# Finding the strain along [010] under uniaxial stress that gives Ba4Ti2PtO10 (Cmce) a chosen mean nearest-neighbour distance

The question here is which strain along [010] under uniaxial stress sets the mean nearest-neighbour distance of Ba4Ti2PtO10 (Cmce) to 2.1159 Å, within 0.0002 Å, and we answer it with PBEsol calculations in the unnamed plane-wave code. Calculations are possible at 0, +1, +2 and +3 % and at no intermediate or further settings.

At 0 %, the first run yields 2.1053 Å.
The value so far is too low. Since stretching a crystal usually moves its atoms apart, the next run moves to +1 %, which gives 2.1126 Å.
This moves toward the target without reaching it, so the next run lies further on, at +2 %. It gives 2.1154 Å.
The result approaches the target but does not reach it. A run further on, at +3 %, gives 2.1162 Å.
Since +2 % and +3 % are adjacent settings whose results lie on either side of 2.1159 Å, and neither lies within the tolerance, the search stops here. It reports +3 % as the closest, with 2.1162 Å, and estimates from a straight line that the target corresponds to about +2.6 %.

The following table summarises all of these runs in the sequence in which they are carried out.

| strain (%) | mean nearest-neighbour distance (Å) |
|---|---|
| 0 | 2.1053 |
| 1 | 2.1126 |
| 2 | 2.1154 |
| 3 | 2.1162 |